**Mean nearest-neighbour distance of W3Mo2Si10 (Fmmm) as a function of strain along [100] under uniaxial stress**

Goal: find the strain along [100] under uniaxial stress at which the mean nearest-neighbour distance of W3Mo2Si10 (Fmmm) reaches 2.5711 Å, within 0.0006 Å. Calculations with PET-MAD-S 1.6 in UPET. Runs are possible only at 0, +1.5, +3 and +4.5 %.

At 0 % the result is 2.5832 Å.

Starting at an end of the range gave a value that was too high. That leaves settings on one side only. The next run uses +3 % and gives 2.5743 Å.

A straight line through the last two runs reaches the target near +4.1 %. Nearest available setting +4.5 % gives 2.5711 Å.

Close enough to the target of 2.5711 Å. Search finished.